### Selection among crystals that contain barium by Young's modulus

Here the aim was a Young's modulus of 50 GPa, within 8 GPa, among 11 crystals that contain barium. Each candidate was calculated in turn at the r2SCAN level in VASP.

The mean nearest-neighbour distance of each candidate, known from earlier calculations, is listed in the following table.

```
candidate	mean nearest-neighbour distance (Å)
Ba2Ag2BiSb (P-6m2)	3.115
BaWO3 (cubic perovskite)	2.193
Ba2WMoO6 (Fm-3m)	2.168
Ba2NiWO6 (Fm-3m)	2.137
BaPb2 (CdI2 type)	3.249
Ba2YTaO6 (Fm-3m)	2.220
Ba2ZrPbO6 (P4/mmm)	2.279
Ba2YBiO6 (Fm-3m)	2.296
BaCrO3 (cubic perovskite)	2.123
BaH2 (Pnma)	2.665
BaS2 (C2/c)	2.459
```

The choice of the next candidate was based on earlier results for crystals that contain barium, in which a larger mean nearest-neighbour distance mostly accompanies a lower Young's modulus.

We began with Ba2YBiO6, whose Young's modulus comes out as 189 GPa.

Being too high, the value calls for a larger mean nearest-neighbour distance. For Ba2Ag2BiSb, with 3.115 Å, the result is 65 GPa.

From the last two results, a straight line meets the target at a mean nearest-neighbour distance of roughly 3.214 Å. Among those left, BaPb2 is nearest with 3.249 Å, and its result is 44 GPa.

Since its value matches the target of 50 GPa within the tolerance, this crystal is the one that was looked for.